### Band gap of TaAlPb2O6 (P4/mmm) as a function of biaxial strain in the (001) plane

The question is which biaxial strain in the (001) plane gives TaAlPb2O6 (P4/mmm) a band gap of 1.598 eV, allowing 0.009 eV. It is settled by PBEsol calculations in Quantum ESPRESSO. Structural relaxation preceded these calculations and was done with PBE. Runs exist for -1, -0.5, 0, +0.5 and +1 % only.

The search begins at 0 %, with a result of 1.536 eV. The result falls short of the target. To find the direction, a second run follows at -1 % and yields 1.619 eV. Since the results at -1 % and 0 % lie on either side of the target, -0.5 % is tried next, giving 1.576 eV. The target of 1.598 eV lies between the results for the neighbouring settings -1 % and -0.5 %, but neither result is within the tolerance. The closest is -1 %, with 1.619 eV. A straight line between the two results reaches the target at about -0.76 %.

The runs described above are listed below in the order in which they were made.

| strain (%) | band gap (eV) |
|---|---|
| 0 | 1.536 |
| -1 | 1.619 |
| -0.5 | 1.576 |